The question is which of 13 films that contain aluminium reaches an electron affinity of 2.90 eV, with a tolerance of 0.10 eV. Candidates are calculated individually with LDA in VASP 6.6.1. Earlier calculations give the band gap for every candidate, as shown in the following table.

```
candidate          crystal structure                    film  band gap (eV)
Al2O3(0001)                     R-3c                   6.5 Å            5.0
Al3GaSbAs3(010)                   Cm                  10.2 Å            0.6
LuScAl2N4(110)                     –  8 Å, Lu at the surface            0.7
AlIn3As4(010)                     Cm                  10.5 Å            0.7
AlIn2Sb3(11-20)                 P3m1                   9.0 Å            0.7
AlGa4P5(11-20)                   R3m                   3.8 Å            1.8
AlGa4As3P2(11-20)                R3m                   5.9 Å            0.2
AlInS3(10-10)               P6_3/mmc                  13.5 Å            0.8
Al2Ga3N5(110)                      –  8 Å, Al at the surface            1.6
AlGaSbAs(11-20)                 P3m1                   4.1 Å            1.5
ScAlO3(11-20)                    R3c                   5.0 Å            4.0
Al5InSb6(10-10)                 P31m                  13.1 Å            0.9
AlInAsP(11-20)                   R3m                   4.0 Å            1.8
```

The candidates are films that contain aluminium. For such films that contain aluminium, earlier results link a larger band gap with a smaller electron affinity in most cases. The choice relies on this link. Al2O3(0001) is calculated first and gives 2.07 eV. The value falls short of the target, so the search moves to a smaller band gap. ScAlO3(11-20), at 4.0 eV, gives 2.86 eV. This crystal is the one that was looked for, and the search ends here.